Question: which of 13 crystals that contain manganese has a minimum optical phonon frequency of 155 cm⁻¹, within 7 cm⁻¹? The minimum optical phonon frequency is calculated for one candidate at a time, with PBEsol in Quantum ESPRESSO 7.5. Each candidate already has a calculated volume per atom. These are:

| candidate | structure | volume per atom (Å³) |
|---|---|---|
| MnAlCoSi | F-43m | 10.9 |
| MnRh2Ge | Heusler | 13.5 |
| Mn2CoNi | P4/mmm | 11.5 |
| MnFe3 | Cmmm | 10.8 |
| MnFeTe2 | P-3m1 | 18.9 |
| MnZn3 | Cu3Au type | 12.9 |
| MnCoTe | half-Heusler | 16.2 |
| MnSe | NiAs type | 17.5 |
| MnCdSe2 | R3m | 26.3 |
| MnNi2Sb | Heusler | 13.3 |
| MnB2 | P6/mmm | 7.3 |
| MnFe2Co | P3m1 | 9.9 |
| MnZnCl2F2 | Cmmm | 15.9 |

Earlier results for crystals that contain manganese show that those with a larger volume per atom mostly have a lower minimum optical phonon frequency. This guides the choice. For MnFe3, taken first, the minimum optical phonon frequency is 109 cm⁻¹. The result is below target. Next comes MnB2, whose volume per atom is smaller at 7.3 Å³, and it gives 389 cm⁻¹. A straight line through the last two results puts the target at a volume per atom of about 10.2 Å³. Nearest among those left is MnFe2Co (9.9 Å³), which gives 157 cm⁻¹. That matches. Search done after three runs.